# Which biaxial strain in the (0001) plane gives GaIn3Te2Se2 (P3m1) the wanted volume per atom

Aim: find the biaxial strain in the (0001) plane at which GaIn3Te2Se2 (P3m1) has a volume per atom of 31.296 Å³, within 0.030 Å³. Calculations with PBE+D3(BJ) in VASP. Settings that can be run are limited to 0, +0.5, +1 and +1.5 %.

Initial setting 0 %. Result: 30.878 Å³. Value too low at this point. Because stretching a crystal usually gives it more volume, the correction points toward +0.5 %. Run at +0.5 %: 31.073 Å³.

Straight-line estimate: +1.07 %. Next run at the nearest available setting, +1 %. Result 31.224 Å³. Still short of the target. Next run further on, at +1.5 %: 31.393 Å³. The target 31.296 Å³ falls between the results of the neighbouring settings +1 % and +1.5 %. Neither is within tolerance. Best available: +1 %, 31.224 Å³. By linear interpolation the target would be reached near +1.21 %.